**Locating a crystal with a chosen effective hole mass among crystals that contain selenium**

This protocol describes a search through 14 crystals that contain selenium for an effective hole mass of 1.16 mₑ, within 0.04 mₑ. The candidates are calculated one by one with CP2K 2026.2 at the PBE level. Previous calculations provide the band gap of all candidates, and we summarise them in the table that follows.

```
candidate           band gap (eV)
Zn4CdTe2Se2S (Cm)           0.704
WSe3 (Pbca)                 0.562
Cd4SeS3 (Pm)                0.833
Sc2Sb2Te5Se (Pm)            0.817
ZnHgSiSe4 (I-4)             1.246
Li3PSe2S2 (Fmm2)            2.172
HfTiSe4 (I4_1/amd)          0.737
LiPSe2 (Cm)                 0.296
AlGaSe3 (Cc)                1.236
LuYSe2F2 (R-3m)             1.801
MgPb2SeS2 (I4/mmm)          0.957
MgZn2Se3 (P3m1)             1.371
Zn2Cd4Te3Se3 (Cm)           0.447
MgSnPb3Te2Se3 (Cm)          0.457
```

Previous results for crystals that contain selenium suggest a rule we can use here: a larger band gap mostly comes with a larger effective hole mass. We pick candidates accordingly.

1. We begin with LiPSe2. Result: 0.06 mₑ.
2. We are below the target and go to a larger band gap: the calculation for LuYSe2F2, with a band gap of 1.801 eV, yields 0.41 mₑ.
3. That is too low, so a crystal with a larger band gap is next: Li3PSe2S2, with a band gap of 2.172 eV. It gives 1.20 mₑ.

The search is complete: this is the crystal we were after, found after three runs.